This search aimed to find, among 8 crystals of space group P-3m1, one whose minimum direct gap came within 0.030 eV of 1.255 eV. Each candidate was calculated in turn with HSEsol using VASP 6.6.1. The structures used here had previously been relaxed with rev-vdW-DF2.

The following table lists the known mean atomic mass of each candidate.

| candidate | mean atomic mass (u) |
|---|---|
| Sc2Ge2S5 | 44 |
| Y2Ge2Te5 | 107 |
| CdPbTe2 | 144 |
| GeBi4Te7 | 150 |
| GeSnS4 | 53 |
| Sc2GeSb2Te7 | 108 |
| Sc2GeSb2S7 | 53 |
| Ge2Sb2S5 | 61 |

In selecting candidates, I relied on the trend found earlier for crystals of space group P-3m1: those with a higher mean atomic mass mostly showed a smaller minimum direct gap.

For the first candidate, GeBi4Te7, the calculation gave a minimum direct gap of 0.665 eV.

To bring the value up, the search moved to a lower mean atomic mass: Y2Ge2Te5, with 107 u, gave 1.269 eV.

With this result the crystal being looked for had been found, after two runs.